The aim is to find which of 12 oxygen vacancies in crystals that contain oxygen has a defect formation energy of 4.27 eV, within 0.10 eV. The defect formation energy is calculated with r2SCAN in VASP, one candidate at a time. From earlier calculations, the maximum shift of a host atom is known for every candidate. The values are shown below.

```
candidate    crystal structure                                     defect  max. shift of a host atom (Å)
NaSbO2                    C2/c                O vacancy, cell of 31 atoms                          0.300
MoPO5                     P4/n  O vacancy (1-fold site), cell of 27 atoms                          0.514
SrCaTi2O6                I-42m  O vacancy (site 2 of 2), cell of 39 atoms                          0.104
HfSiO4                I4_1/amd                O vacancy, cell of 35 atoms                          0.229
YTaGe2O8                 I-4m2  O vacancy (site 1 of 2), cell of 35 atoms                          0.339
BiSbO4                    Cmmm  O vacancy (2-fold site), cell of 23 atoms                          0.486
MgZn2O3                     R3  O vacancy (site 4 of 4), cell of 23 atoms                          0.255
Mg2BiSb3O12               Cmm2  O vacancy (site 2 of 6), cell of 35 atoms                          0.249
Ba3HfNb2O9              P4/mmm  O vacancy (site 4 of 4), cell of 29 atoms                          0.026
Sc2CO                     R-3m                O vacancy, cell of 27 atoms                          0.061
MgNiO2                    R-3m                O vacancy, cell of 27 atoms                          0.130
WMoO6                     P4mm  O vacancy (next to 1 W), cell of 31 atoms                          0.452
```

Earlier results for oxygen vacancies in crystals that contain oxygen show that those with a larger maximum shift of a host atom mostly have a lower defect formation energy. This guides the choice of candidates.

The first candidate is the O vacancy in NaSbO2, whose defect formation energy comes out as 3.97 eV. This is too low, so the next candidate should have a smaller maximum shift of a host atom: the O vacancy in MgZn2O3, with 0.255 Å. It gives 4.27 eV. This is close enough to the target of 4.27 eV, and the search among the crystals ends here.